**Crystals of space group P-6m2 screened by minimum direct gap**

The task is to find, among 11 crystals of space group P-6m2, one with a minimum direct gap of 6.557 eV, within 0.100 eV. Candidates are calculated one after another with PBE0@PBE in GPAW 26.7.0. Before these calculations, all structures were relaxed with a different method, PBE.

The table gives the known mean atomic mass of every candidate.

```
candidate	mean atomic mass (u)
La2ZrS2N2	65.9
Lu2ZrS2N2	76.2
YHSe	56.3
KSrCO3F	29.4
La2ZnP2Te	88.8
Y2GaInO6	45.8
AlBN2	16.5
Cs2Zn2Br3Cl3	74.3
GaAlN2	31.2
HfAlN2F	50.5
CsRbMg2Cl6	48.0
```

Among crystals of space group P-6m2, a higher mean atomic mass has mostly gone with a smaller minimum direct gap in earlier results. This guides which candidate to try next.

First, La2ZnP2Te is calculated, with a result of 3.132 eV. This is too low, so we move to a crystal with a lower mean atomic mass: Y2GaInO6, with 45.8 u. It gives 4.702 eV. The result lies below the target, so we pick KSrCO3F, whose mean atomic mass of 29.4 u is lower. Its result is 6.618 eV. With this result inside the tolerance, the search stops here, after three runs.